The goal was to find, among 13 crystals that contain tin, a crystal with a mean nearest-neighbour distance of 3.309 Å, give or take 0.040 Å. Candidates were calculated one by one with SevenNet-0 in SevenNet.

The table gives the mean atomic mass of each candidate, known in advance.

```
candidate   structure  mean atomic mass (u)
SnO         rock salt                    67
SnSiO3            R32                    39
Si3GeSn2         P3m1                    66
Mg3SnO4         Pm-3m                    32
NiCuSn2         P-3m1                    90
Ca2ZrSnO6        I4/m                    39
Sc9In2SnB3      P-3m1                    52
InSn        CsCl type                   117
CuPdSn2         P-3m1                   102
BaSrTiSnO6       Pmmm                    49
Si6GeSnO16         C2                    26
BaCaSn2O6       Fm-3m                    51
Au2Sn          I4/mcm                   171
```

Earlier results for crystals that contain tin showed that those with a higher mean atomic mass mostly had a larger mean nearest-neighbour distance, and this guided the choice. The search began with BaSrTiSnO6, which gave 2.175 Å. With the result too low, the next pick was InSn, whose mean atomic mass was higher at 117 u. It gave 3.291 Å. This crystal met the target, and the search ended there.